Using r2SCAN+D4 in the unnamed code, the band gap of 13 crystals that contain sulfur is calculated one at a time until one comes to 1.145 eV, within 0.100 eV.

From earlier calculations, the formation energy of each candidate is already known. Here they are:

```
candidate	structure	formation energy (eV/atom)
AlAgSiS4	I-4	-0.903
Cu3AsS4	P-43m	-0.328
Ga4TeSe2S	P3m1	-0.611
Ga4CdBi4S	R3m	-0.146
K3SI	R3	-1.436
Au2SO4	Fddd	-0.695
Sb2TeSeS	R3m	-0.188
Cs6TeSF2	Fm-3m	-1.883
Cd8TeSe3S4	Pm	-0.757
NaH3SO5	Cc	-1.483
Cd3Hg3Te3SeS2	Cm	-0.389
Bi2SCl2O	P-4m2	-0.930
Cu8SeSO2	F-43m	-0.238
```

Earlier results for crystals that contain sulfur show that those with a higher formation energy mostly have a smaller band gap, so I used that to guide the choice. The first candidate was K3SI, with a band gap of 2.243 eV. The value is too high, so the next choice was Bi2SCl2O, whose formation energy is higher at −0.930 eV/atom. It came out at 1.602 eV. Drawing a straight line through the last two results, the target should lie near a formation energy of −0.569 eV/atom. The closest remaining candidate is Ga4TeSe2S (−0.611 eV/atom), which gave 1.104 eV. That matches the target of 1.145 eV within the tolerance, so this is the crystal I was looking for. It took three runs to find it.